## Finding the biaxial strain in the (0001) plane at which ZrNb3C4 (R-3m) reaches a chosen strain normal to the plane

Calculations with PBE in VASP are used to find out which biaxial strain in the (0001) plane brings the strain normal to the plane of ZrNb3C4 (R-3m) to 0.956 %, to within 0.200 %. Only a fixed set of settings is available for the runs, namely -3, -1.5, +1.5 and +3 %.

The search starts at +1.5 %, where the result is −0.964 %. The current result is too low. From physics it is known that a crystal that is stretched in a plane usually gets thinner across it. Following this, the next run used −1.5 % and gave 1.001 %. The result is within the tolerance, so the search is complete after two runs. If the runs are interpolated, the setting for exactly 0.956 % comes out as about −1.43 %.